Which of 16 films that contain tungsten has a surface energy of 2.140 J/m², within 0.060 J/m²? The surface energy is calculated with PBE in VASP, one candidate at a time.

The table lists the mean nearest-neighbour distance of each candidate, taken from earlier calculations.

```
candidate      crystal structure    film  mean nearest-neighbour distance (Å)
AlFe2W(110)              Heusler   6.2 Å                                 2.47
NbW(010)                    Cmme   9.2 Å                                 2.74
WSiGe(001)                  Cmcm   4.6 Å                                 2.55
WN(11-20)                WC type  10.0 Å                                 2.15
WMo6(100)                   C2/m   9.0 Å                                 2.58
TaWMo(010)                  Fmm2   6.9 Å                                 2.74
WP2(100)                    C2/m   7.4 Å                                 2.43
TaWN2(010)                Pmc2_1   5.8 Å                                 2.12
W2Mo(001)                   Fmmm  20.2 Å                                 2.71
W3Mo2(100)                  C2/m  13.0 Å                                 2.65
NbW2Mo3(010)                Cmm2   4.5 Å                                 2.57
HfWN2(11-20)               P-6m2   8.8 Å                                 2.13
ZrTiW2N2(010)               Amm2   3.5 Å                                 2.05
W3Mo(010)                   Immm   9.0 Å                                 2.69
TaW(010)                    Cmmm  13.8 Å                                 2.77
NbW2Si6(100)                C2/m   8.0 Å                                 2.56
```

Among films that contain tungsten, a larger mean nearest-neighbour distance has mostly gone with a higher surface energy in earlier results. The choice follows this trend.

The search starts with WSiGe(001), which gives 1.790 J/m². That is too low, so the next candidate has a larger mean nearest-neighbour distance: W3Mo(010), at 2.69 Å. It gives 3.142 J/m². A straight line through the last two results puts the target at a mean nearest-neighbour distance of about 2.59 Å. WMo6(100) comes nearest among those left, at 2.58 Å, and gives 2.925 J/m². The result exceeds the target, so a crystal with a smaller mean nearest-neighbour distance follows. NbW2Si6(100), with 2.56 Å, gives 2.175 J/m². That matches 2.140 J/m² within the tolerance. The search stops after four runs.